In this protocol the band gap of 14 crystals of space group R3m is calculated one crystal after the other with LAK in VASP until one of them reaches 2.862 eV within 0.100 eV. Before these calculations, the crystal structures had been relaxed with r2SCAN. The candidates are listed below together with their mean atomic mass, which is known beforehand.

```
candidate    mean atomic mass (u)
MgAl3InCdS8                 42.07
Ti2TaNbN4                   53.20
TaMoSiC                     79.25
KNbO3                       36.00
Si3Ge4C                     48.35
Al5As3P2                    42.16
TiTaW5Mo                   155.50
HgPbS2                     117.98
GaIn4As5                    90.36
AlGaIn2Sb4                 101.67
AlIn4As5                    86.09
VWC2                        64.70
Al2AsP                      39.96
KAsCO                       35.51
```

Since earlier results for crystals of space group R3m show a smaller band gap mostly accompanying a higher mean atomic mass, this relation serves as a guide in the search.

1. The search starts with VWC2, whose band gap is calculated to be 0.000 eV.
2. This is too low, so the next candidate should have a lower mean atomic mass. We choose KAsCO, whose mean atomic mass is 35.51 u, and obtain 2.905 eV.

With this value inside the tolerance, the crystal sought has been found, and the search ends after two runs.